Screening crystals that contain calcium for a target electronic permittivity

The task is to identify, among 11 crystals that contain calcium, one with an electronic permittivity of 2.9 within 0.1. Calculations with r2SCAN+D3(BJ) in the unnamed code are carried out for one candidate at a time. The table below records the band gap of the candidates, taken from earlier calculations.

| candidate | structure | band gap (eV) |
|---|---|---|
| Sr4CaO5 | I4/m | 3.86 |
| CaBiAsO6 | P312 | 2.24 |
| CaTiO3 | R3c | 3.18 |
| CaMgAlAgS4 | I-4 | 2.74 |
| CaO | rock salt | 4.20 |
| Ca2AlAgS4 | I-42m | 2.47 |
| CaMgSn2O6 | R3 | 3.53 |
| CaSnO3 | R-3 | 3.85 |
| BaSrCa2Nb2O9 | P-3m1 | 3.62 |
| SrCa2F6 | I4/mmm | 7.77 |
| Ba2Sr2CaO5 | Cm | 2.87 |

The choice among the candidates draws on earlier results for crystals that contain calcium, in which those with a larger band gap mostly have a lower electronic permittivity.

The search started from CaMgSn2O6, for which the calculated electronic permittivity is 3.6. The result lies above the target. Accordingly, CaO was selected, whose band gap of 4.20 eV is larger. Its calculation yielded 3.5. Since the value exceeds the target, the next candidate was chosen with a larger band gap. This is SrCa2F6, at 7.77 eV, and the result was 2.2. The search now ends without a result. According to the results so far and the rule that directed the search, a band gap between 4.20 eV and 7.77 eV would be needed. None of the candidates not yet tried has a value in that range. The closest result belongs to CaO, with 3.5.